The aim is to find, among 12 crystals that contain bismuth, one with a formation energy of -0.570 eV/atom to within 0.080 eV/atom. Each candidate is calculated in turn with PBEsol in CP2K. Earlier calculations already provide the mean nearest-neighbour distance for every candidate, listed here.

| candidate | mean nearest-neighbour distance (Å) |
|---|---|
| SrBiO3 (P2_1/c) | 2.2554 |
| TaBiO4 (Cmcm) | 2.0353 |
| La2AlBiO6 (P4/mmm) | 2.1311 |
| AlPd6BBi (P-6) | 2.4158 |
| NbBi2O6 (Pbca) | 2.1132 |
| ReBiO4 (Cmcm) | 1.9982 |
| NbSiBi (P4/nmm) | 2.7500 |
| Na5Sr2Bi3 (I4/mmm) | 3.3582 |
| LiBiO3 (R-3c) | 1.9696 |
| Ba4BiSb (Cmcm) | 3.5845 |
| Ba4BiSb (Cmmm) | 3.5806 |
| Tl2BiSbTe4 (C2/m) | 3.1761 |

Candidates are chosen using a trend seen in earlier results for crystals that contain bismuth. Those with a larger mean nearest-neighbour distance mostly show a higher formation energy. The calculation for NbSiBi, the first candidate, yields a formation energy of -0.244 eV/atom. Too high. The next choice is AlPd6BBi, whose mean nearest-neighbour distance of 2.4158 Å is smaller, and its result is -0.368 eV/atom. To bring the value down, the next candidate has a smaller mean nearest-neighbour distance. This is SrBiO3 at 2.2554 Å, giving -1.874 eV/atom. Status: no match found. The rule guiding the search, together with the results so far, puts the required mean nearest-neighbour distance between 2.2554 Å and 2.4158 Å. None of the candidates not yet computed lies there. Closest result: AlPd6BBi, with -0.368 eV/atom.